The aim is the strain along [0001] under uniaxial stress that brings the mean nearest-neighbour distance of InCuO2 (R-3m) to 1.909 Å within 0.001 Å. The calculations use PET-OMat-S+D3(BJ) in UPET. Calculations are available only at -3, -2, -1 and 0 %.

We begin at 0 %, which gives 1.924 Å. It is known that stretching a crystal usually moves its atoms apart. As the result was too high, the search moved to -1 % and obtained 1.917 Å. A straight line through the last two runs reaches the target at about -2.1 %. The nearest available setting, -2 %, gives 1.909 Å. The target of 1.909 Å is thus met within the tolerance, and the search stops here.